At which thickness of a film with (10-11) faces does the surface energy of MgB2 (P6/mmm) come to 2.019 J/m², within 0.004 J/m²? Calculations with PBEsol in the unnamed plane-wave code answer the question. The data set contains runs at 6.3, 8.5, 10.6 and 12.7 Å only.

Starting at 12.7 Å, the calculation gives 1.993 J/m².

A value that is too low at the outermost setting leaves only one direction open. The search therefore tries 10.6 Å next and obtains 2.009 J/m².

The value moves toward the target without reaching it. We continue to 8.5 Å and obtain 2.019 J/m².

The result is close enough to the target, and no further run is needed.